Screening of crystals of space group P6_3/mmc for bulk modulus

Calculations with LDA in the unnamed plane-wave code, made for one candidate at a time, are used to identify which of 10 crystals of space group P6_3/mmc has a bulk modulus of 185 GPa, within 9 GPa.

Earlier calculations give the volume per atom of each candidate, as listed below.

```
candidate  volume per atom (Å³)
Ge                        22.16
Si                        19.68
Cu                        10.87
AlN                        9.53
Ti3Al                     15.59
Pt                        14.82
Ir                        13.88
SrO                       19.19
Ni                        10.04
Rh                        13.24
```

Among crystals of space group P6_3/mmc, a larger volume per atom has mostly gone with a lower bulk modulus in earlier results. The choice of candidate follows this.

1. For the first candidate, SrO, the bulk modulus comes out as 83 GPa.
2. This is too low, so a crystal with a smaller volume per atom comes next: Ti3Al, whose volume per atom is 15.59 Å³. It gives 129 GPa.
3. Joining the last two results by a straight line gives a volume per atom of roughly 11.21 Å³ for the target. With a volume per atom of 10.87 Å³, Cu is the closest of those left, and its result is 189 GPa.

The result matches the target of 185 GPa within the tolerance, so this is the crystal that was looked for.